## Matching a target density within a set of crystals that contain zirconium

We calculate the density of 8 crystals that contain zirconium one by one with PBE in GPAW until one reaches 9.0 g/cm³ within 0.2 g/cm³.

For all candidates, the mean atomic mass is known in advance, as the following table shows.

| candidate | mean atomic mass (u) |
|---|---|
| Zr2HfSnTe8 (P2/m) | 125 |
| ZrHf2TiO8 (P-4m2) | 52 |
| Mg3Zr (Cu3Au type) | 41 |
| ZrRh (CsCl type) | 97 |
| LiZr4CuS8 (F-43m) | 49 |
| BaNaZrBiO6 (F-43m) | 56 |
| ZrHf2TiO8 (Pmm2) | 52 |
| Sr3ZrTi2O9 (P4/mmm) | 40 |

For crystals that contain zirconium, earlier results link a higher mean atomic mass to a mostly higher density, and the search relies on this link. The first candidate is Sr3ZrTi2O9, and its density comes out as 5.0 g/cm³. The value falls short of the target, so we move to ZrRh, whose mean atomic mass of 97 u is higher. It gives 9.0 g/cm³. This crystal meets the target of 9.0 g/cm³, and the search stops.